At what pressure does the band gap of Li2Te (antifluorite) reach 3.17 eV, to within 0.01 eV? We answer this with calculations using PBEsol in GPAW 26.7.0. The crystal structures used here had been relaxed beforehand with another method, r2SCAN. Runs are available only at 0, 0.5, 1 and 2 GPa, and no intermediate settings may be used.

We begin at 2 GPa and obtain 3.38 eV. The first run sat at the very edge of the available settings, and its value came out too high. That leaves only one direction in which to move, so the next run uses 1 GPa. The result is 3.26 eV.

Since the last step helped but fell short, we go on to 0.5 GPa, which gives 3.18 eV. That is close enough to 3.17 eV to meet the tolerance, and the search is therefore finished.